# Search for a target effective electron mass among crystals that contain silicon

Among 14 crystals that contain silicon, I want the one whose effective electron mass comes to 0.400 mₑ within 0.030 mₑ. The effective electron mass is calculated with PBE in VASP 6.6.1, candidate by candidate. Earlier calculations give the following band gap for the candidates:

| candidate | band gap (eV) |
|---|---|
| SnSiO4 (Imm2) | 2.64 |
| ZnSiO3 (R3c) | 3.40 |
| Si2GePbN4O2 (P1) | 1.57 |
| Hf3Si3N8 (C2) | 1.85 |
| MgSiO3 (Cm) | 1.25 |
| Zr2HfSiO8 (Amm2) | 3.51 |
| ZrSiSnO6 (P2) | 3.47 |
| Mg4SiSnO8 (F-43m) | 2.98 |
| Si5Sn (Imm2) | 0.34 |
| ZrSi2O6 (C222) | 5.05 |
| ZrHf2SiO8 (P-4m2) | 1.71 |
| HfSiO4 (Pmma) | 4.27 |
| SnSiO4 (Pmn2_1) | 1.71 |
| ZrSi3O8 (C2/m) | 3.01 |

For crystals that contain silicon, earlier results suggest that the effective electron mass is mostly larger where the band gap is larger. I pick candidates on that basis. I start with HfSiO4: 0.751 mₑ. Too high, so next a crystal with a smaller band gap: SnSiO4 (Imm2), at 2.64 eV. It gives 0.738 mₑ. The result is too high. Next is MgSiO3, with a band gap of 1.25 eV, which is smaller. It gives 0.428 mₑ. The search ends with MgSiO3 at 0.428 mₑ, in three runs.